Using MACE-MPA-0+D3(BJ) in MACE, I searched 12 crystals of space group I-4 that contain nitrogen for a lattice parameter a of 4.8950 Å, within 0.0400 Å, one calculation at a time. The table gives the mean atomic mass of each candidate, which I knew beforehand:

```
candidate  mean atomic mass (u)
Ga4As2PN                     59
Li3AgH8N4                    12
Cd2SiGeN4                    48
Mg2SiSnN4                    31
In4As2PN                     82
Mg2SiGeN4                    26
SiGe5N8                      36
Ba2SiGeN4                    54
Ca2SiGeN4                    30
Sr2SiGeN4                    41
LiH2N                         6
Al4As2PN                     38
```

In earlier results for crystals of space group I-4 that contain nitrogen, a higher mean atomic mass is mostly paired with a larger lattice parameter a. I used that pattern to decide which candidate to try.

The first candidate is Ca2SiGeN4, and its lattice parameter a comes out as 5.3502 Å.

The value is too high, so the next candidate has a lower mean atomic mass: Li3AgH8N4, at 12 u, giving 4.9333 Å.

With this, the search is over: this crystal is the one I was after.